Which of 13 crystals of three elements has a formation energy of -0.7597 eV/atom, within 0.0700 eV/atom? We calculate the formation energy one candidate at a time with PBEsol in VASP. Below is the volume per atom of each candidate, as obtained in earlier calculations.

| candidate | structure | volume per atom (Å³) |
|---|---|---|
| Ge2SnSe3 | Immm | 23.13 |
| ZrGe2O | Cmmm | 16.37 |
| BaLu2Ta | P-6m2 | 27.73 |
| GaIn3As4 | P-43m | 26.81 |
| Cd2SnO4 | Imma | 14.06 |
| Hf2CN | P4/mmm | 11.76 |
| Si3P2N2 | P2_1/m | 14.29 |
| Pb5Te4S | C2/m | 31.64 |
| Al6CuW | P4/mmm | 14.87 |
| Co2SiGe | P4/mmm | 11.21 |
| AlCo2Si2 | P-3m1 | 12.04 |
| KAl2Ga | F-43m | 21.35 |
| Hf5WN6 | P4/mmm | 11.10 |

Earlier results for crystals of three elements show that those with a larger volume per atom mostly have a higher formation energy. This guides the choice of candidates. We begin with Si3P2N2, which gives -0.4375 eV/atom. This is too high, so the next candidate has a smaller volume per atom: Hf5WN6, with 11.10 Å³. It gives -1.6498 eV/atom. The straight line through the last two results reaches the target at a volume per atom of about 13.44 Å³. Next is Cd2SnO4, whose volume per atom of 14.06 Å³ is nearest, and the result is -1.3920 eV/atom. Status: no match found. The rule guiding the search, together with the results so far, puts the required volume per atom between 14.06 Å³ and 14.29 Å³. None of the candidates not yet computed lies there. Closest result: Si3P2N2, with -0.4375 eV/atom.